Which of 12 crystals that contain gallium has a Young's modulus of 413.13 GPa, to within 8.00 GPa? To answer this, the Young's modulus is calculated with PET-MAD-S 1.6 in UPET for one candidate at a time.

The formation energy of each candidate is known from earlier calculations and is listed below.

| candidate | structure | formation energy (eV/atom) |
|---|---|---|
| Ga3InSb4 | P-43m | -0.22 |
| MgGa2GeN4 | Pmm2 | -0.64 |
| ScAl2GaN4 | R-3m | -1.31 |
| AlGa2InBiSbAs2 | Pm | -0.27 |
| Ga2In2SbAsP2 | Cm | -0.33 |
| GaIn3Te4 | Cmmm | -0.36 |
| Al2Ga2SbAs3 | Amm2 | -0.43 |
| Ga5In3C6 | Pm | 0.67 |
| YGaIn4N6 | Cm | -0.45 |
| Ga2In2Bi3P | Pmm2 | -0.09 |
| Al3Ga3As4P2 | Cm | -0.55 |
| Ga3In2Sb4P | R3m | -0.20 |

The choice is guided by a trend in earlier results for crystals that contain gallium: those with a higher formation energy mostly show a lower Young's modulus.

MgGa2GeN4 is calculated first and gives 245.09 GPa. The result lies below the target. A candidate with a lower formation energy is therefore selected, namely ScAl2GaN4, at -1.31 eV/atom, and its calculation yields 417.43 GPa. The result matches the target of 413.13 GPa, so this crystal is the one sought.